I want to find the biaxial strain in the (100) plane at which GaIn2Bi3 (C222) has an in-plane stress of -0.6 GPa, to within 0.1 GPa. The runs use PBEsol in Quantum ESPRESSO 7.5. For reference, the settings that can be run are -1.6, -0.8, +0.8 and +1.6 %. Values in between cannot be computed directly.

Starting at +0.8 %, the calculation gives 0.6 GPa. So far the result is too high. It is known that more stretching needs more tensile stress. That points to -1.6 % as the next setting, and it gives -1.0 GPa. A linear estimate from the last two points puts the target near -1.00 %. I run at -0.8 %, the closest setting, and get -0.6 GPa. The target of -0.6 GPa is now met within the tolerance, so the search ends after three runs.